Among 14 crystals that contain zirconium, a crystal is sought whose effective electron mass equals 1.5 mₑ to within 0.1 mₑ. Candidates are calculated one after the other with revPBE in SIESTA. All values refer to crystal structures that had been relaxed with PBEsol in an earlier step.

Earlier calculations provide the band gap for each candidate, as given in the following table.

```
candidate    structure  band gap (eV)
Zr2HfSi3O12         P2            4.8
Zr3Si3N8            R3            2.5
Zr3GeO8           Pmm2            2.2
ZrSi4GeN8           Pm            2.6
Zr3HfO8           Pmm2            4.1
ZrSi4GeN8        F-43m            3.0
ZrHf3S8           Pmm2            0.7
ZrSiC2          P6_3mc            0.9
BaZrAl2O6        I-42m            3.1
ZrHf2Si3O12         P1            4.9
Zr3SiO8           Pmm2            2.7
ZrHf3O8           Pmm2            4.4
ZrZnO3             R3c            4.1
Ba2ZrPbO6       P4/mmm            0.4
```

In earlier results for crystals that contain zirconium, the band gap and the effective electron mass mostly rise together: a larger band gap goes with a larger effective electron mass. This is used to select candidates.

A first calculation for ZrSi4GeN8 (F-43m) yields 0.3 mₑ. As the value falls short of the target, the next candidate is chosen with a larger band gap. This is ZrHf2Si3O12 (4.9 eV), which yields 1.8 mₑ. A straight line through the last two results puts the target at a band gap of about 4.5 eV. Of the remaining candidates, ZrHf3O8 comes nearest (4.4 eV), and it gives 0.9 mₑ. A straight line through the last two results puts the target at a band gap of about 4.7 eV. Of those left, Zr2HfSi3O12 comes nearest (4.8 eV), and it gives 1.6 mₑ. The result matches the target of 1.5 mₑ, so this is the crystal that was looked for.